## Searching crystals of space group P-3m1 for a chosen basal-plane lattice thermal conductivity at 300 K

Among 10 crystals of space group P-3m1, we look for one with a basal-plane lattice thermal conductivity at 300 K of 3.7 W/(m K), within 0.5 W/(m K). We calculate candidates one by one with PET-MAD-S 1.6 in UPET. We already know the Debye temperature of each candidate from previous calculations. The values are as follows.

```
candidate   elastic Debye temperature (K)
Ba3HfSn2O9                         504.68
Ba3ZrSn2O9                         525.90
Sr3SeS2                            311.45
Ba3SeS2                            246.99
Sc2InN3                            683.07
Lu2InN3                            449.78
CaCd2As2                           263.38
YAl2N3                             792.40
Ba3TiSn2O9                         546.95
BaCa2Sb2                           214.67
```

Earlier results on crystals of space group P-3m1 point to a trend: where the Debye temperature is higher, the basal-plane lattice thermal conductivity at 300 K is mostly higher. This trend guides the choice.

We start with Sc2InN3, whose basal-plane lattice thermal conductivity at 300 K comes out at 14.5 W/(m K). The value is too high. Next comes CaCd2As2, whose Debye temperature of 263.38 K is lower, and it gives 2.5 W/(m K). Linear estimate: a Debye temperature of about 305.35 K. Among the remaining crystals, Sr3SeS2 (311.45 K) comes nearest, and its result is 6.6 W/(m K). The three runs do not produce a match. We expect the wanted crystal to have a Debye temperature between 263.38 K and 311.45 K, based on the results so far and the guiding rule, yet no untried candidate falls between these values. The closest result remains 2.5 W/(m K), for CaCd2As2.